At which thickness of a film with (110) faces does the electron affinity of Na2Se (antifluorite) come to 2.261 eV, within 0.008 eV? We answer this with r2SCAN calculations in VASP 6.6.1. The search is limited to the settings 4.8, 9.7, 14.5 and 19.3 Å.

At 14.5 Å, the first run yields 2.245 eV.

This is too low. One run does not show which way to go. A second run at 4.8 Å gives 1.908 eV.

The last step went the wrong way. So the next run is at 19.3 Å, on the other side. It gives 2.264 eV.

The target of 2.261 eV is met within the tolerance. The search stops here.